Using Quantum ESPRESSO with LDA, we look for the pressure at which the band gap of GaN5O14 (I-4) comes to 1.788 eV, to within 0.020 eV. Structures used here were relaxed beforehand with r2SCAN+D3(BJ). At settings other than 0, 1.5, 3 and 4.5 GPa, no runs can be done.

At 0 GPa, the first run gives 1.587 eV. Starting from an extreme setting gave a value that was too low. That leaves settings on one side only, and 1.5 GPa comes next, with a result of 1.793 eV. The target of 1.788 eV is met within the tolerance, and the search is complete after two runs. Exactly 1.788 eV would correspond, by interpolation, to about 1.46 GPa.